The target is a mean nearest-neighbour distance of 2.651 Å for SrTiGa2Pt2 (Imm2), with a tolerance of 0.001 Å, and the setting to be varied is the pressure. The calculations are done with PBEsol in SIESTA 5.4.2. The calculations are possible at the settings 0, 0.5, 1 and 2 GPa and at no others.

As a starting point, a run at 0 GPa yields 2.657 Å. Pressure usually brings the atoms closer together, as is known from physics. With the current value too high, this fixes the side on which the next setting lies, and 0.5 GPa was therefore run. Its result was 2.654 Å. By a linear estimate from the two most recent runs, the target lies at about 1.00 GPa. The calculation at the nearest available setting, 1 GPa, gives 2.651 Å. This is within the tolerance, and the search ends here after three runs.